The volume per atom of Ge3N4 (P6_3/m) is to be brought to 13.13 Å³, within 0.03 Å³, by choosing the biaxial strain in the (0001) plane. The calculations use UPET with PET-OMat-S. Calculations can be done at -1, 0, +1 and +2 % and at no other setting.

The first value, obtained at 0 %, is 12.70 Å³.

It is known that stretching a crystal usually gives it more volume. With the current value too low, the search continues at +2 %, which yields 13.12 Å³. With 13.12 Å³ at +2 %, the target of 13.13 Å³ is met after two runs.